The task is to find the pressure at which BaSn2PbO6 (Pmm2) has a lattice parameter b of 8.1726 Å. A deviation of 0.0100 Å is allowed. Each run is a calculation with PBE, done in Quantum ESPRESSO. A calculation is possible at 0, 4, 8 and 16 GPa, but at no other setting.

First, a run at 4 GPa. This gives 8.2452 Å. The value so far is too high. We know that pressure usually shortens the lattice parameters. So the next setting is 16 GPa, on the side this points to. It gives 8.0583 Å.

Fit a straight line to the last two points. The target falls at about 8.7 GPa. So the next run is at 8 GPa. It gives 8.1748 Å. This value is close enough to the target of 8.1726 Å. The search stops here.